Sought: the thickness of a film with (10-10) faces at which K2PtF6 (P-3m1) has a mean nearest-neighbour distance of 2.1471 Å, within 0.0005 Å. Calculations with PBE in GPAW. Calculations can be run at 5.1, 10.2, 15.3 and 20.4 Å and at no other settings.

The first run, at 5.1 Å, gives 2.1456 Å.

The first run used the extreme setting, and its value was too low, so only settings on one side remain. Next is 10.2 Å, giving 2.1469 Å. That matches 2.1471 Å within tolerance, and the search stops here, after two runs.